# A target volume per atom for Si2GeSn (Pmm2): search over the biaxial strain in the (001) plane

The volume per atom of Si2GeSn (Pmm2) is to be brought to 25.02 Å³, within 0.03 Å³. The required biaxial strain in the (001) plane is found by runs with GFN1-xTB, done in tblite 0.8.0. Calculations can be carried out at 0, +1, +2 and +3 %, and at no other settings.

The search is started at +1 %. The result is 24.85 Å³. The present value is too low. The side to search is set by a known relation: stretching a crystal usually gives it more volume. Accordingly +2 % is used. It yields 25.03 Å³. The tolerance is met, so no further runs are needed.